# Finding the pressure that gives SrF2 (fluorite) the wanted change in volume per atom

Using PET-OMAD-S in UPET, I search for the pressure at which the change in volume per atom of SrF2 (fluorite) equals -10.08 %, within 0.50 %. I can only run the calculation at the following settings: 5, 10, 15 and 20 GPa.

My first run is at 20 GPa. The result is -16.59 %.

My first run used a setting at the end of the range, and its value came out too low. Only settings on one side remain, so I try 10 GPa next, which gives -10.25 %. That is close enough to the target of -10.08 %, and I stop after two runs.